Which of 11 crystals of space group C2/m has a longitudinal speed of sound of 4.860 km/s, to within 0.100 km/s? The longitudinal speed of sound is calculated for one candidate after another with MACE-MPA-0 in MACE 0.3.16.

The table gives the known mean atomic mass of every candidate.

\begin{tabular}{lr}
\hline
candidate & mean atomic mass (u) \\
\hline
Ti2NbVN4 & 37.0 \\
Fe4NiPtIr2 & 107.7 \\
W6C5 & 105.7 \\
TaAlO4 & 45.3 \\
TiRu3O8 & 39.9 \\
CoNi2Pt & 92.8 \\
Li3AlGa2O6 & 23.6 \\
NbRu4Mo & 98.9 \\
ZnAg2SnO4 & 58.0 \\
MgS2 & 29.5 \\
Sr4TiSnO8 & 46.1 \\
\hline
\end{tabular}

Guiding the choice is a rule from earlier results for crystals of space group C2/m: as mean atomic mass rises, longitudinal speed of sound mostly falls. Starting with TaAlO4, the calculation gives 6.668 km/s. Since the result is too high, CoNi2Pt is chosen next for its higher mean atomic mass of 92.8 u, and it gives 5.282 km/s. From the last two results, a straight line points to a mean atomic mass of about 107.3 u. Closest to that is Fe4NiPtIr2, with 107.7 u, which gives 4.825 km/s. That matches 4.860 km/s closely enough, so the search stops after three runs.